The task is to find the biaxial strain in its plane for which the ionisation energy of Bi2Te3 (single layer) equals 5.633 eV, allowing 0.008 eV. Runs are done with SCAN in GPAW. The available settings are -1, 0, +1 and +2 %. No runs are possible between or beyond them.

Run 1, at 0 %, gives 5.523 eV.

The value is too low, but a single run gives no direction. Tried +1 % next and got 5.578 eV.

From a linear estimate the target lies at about +2.0 %. The run at +2 %, as near as is available, gives 5.630 eV.

This is close enough to 5.633 eV, so the search ends here, after three runs.